Picking out one of the crystals of three elements by its degree of spin polarisation near the Fermi level

Target: a degree of spin polarisation near the Fermi level of 36 %, within 3 %, among 14 crystals of three elements. Each candidate is calculated separately with TPSS in VASP 6.6.1.

The mean atomic mass is already known for each candidate:

| candidate | structure | mean atomic mass (u) |
|---|---|---|
| HfVFe2 | Heusler | 85.28 |
| FeNiSb | P-62m | 78.77 |
| FeNiAs | P-62m | 63.15 |
| Co3Ir3W2 | Amm2 | 140.14 |
| MnAg2Sn | Heusler | 97.35 |
| MnRh2Sn | Heusler | 94.87 |
| Co3Rh3W2 | Amm2 | 106.65 |
| SrTi3O6 | R32 | 32.72 |
| MnNi2Sn | Heusler | 72.76 |
| MnGaCo2 | Heusler | 60.63 |
| CoNiSi2 | Pmm2 | 43.45 |
| MnGaPt2 | Heusler | 128.71 |
| MnAlCo2 | Heusler | 49.95 |
| CeVO3 | cubic perovskite | 47.81 |

Earlier results for crystals of three elements show that those with a higher mean atomic mass mostly have a lower degree of spin polarisation near the Fermi level. That guides which candidate to try.

I started with MnAlCo2, which gives a degree of spin polarisation near the Fermi level of 84 %. That's too high, so next is a crystal with a higher mean atomic mass: MnAg2Sn, at 97.35 u. It gives 34 %. This crystal fits the target of 36 %. The search ends here.